The aim is to find, among 10 crystals of space group Pm-3m, one with a transverse speed of sound of 2.29 km/s, within 0.10 km/s. Candidates are calculated one by one with PBE in VASP 6.6.1. The table lists the mean nearest-neighbour distance of each candidate, taken from earlier calculations.

| candidate | mean nearest-neighbour distance (Å) |
|---|---|
| ZrRu3C | 2.21 |
| Ba3CaBr8 | 3.23 |
| Mg3SnSe4 | 2.84 |
| Zr3NbN4 | 2.28 |
| YB6 | 1.83 |
| V4CN3 | 2.06 |
| Ti3NbN4 | 2.15 |
| Ba3CaH8 | 2.55 |
| MgSn3Se4 | 2.98 |
| Hf3NbN4 | 2.25 |

In earlier results for crystals of space group Pm-3m, mean nearest-neighbour distance and transverse speed of sound mostly move in opposite directions. A candidate with a larger mean nearest-neighbour distance is therefore expected to have a lower transverse speed of sound.

The search starts with Hf3NbN4, which gives 3.48 km/s.

Since the value is too high, Ba3CaH8 is tried next for its larger mean nearest-neighbour distance of 2.55 Å. It gives 2.43 km/s.

Too high. Next comes MgSn3Se4, with a larger mean nearest-neighbour distance of 2.98 Å. Result: 2.27 km/s.

This is the crystal that was looked for, so the search ends.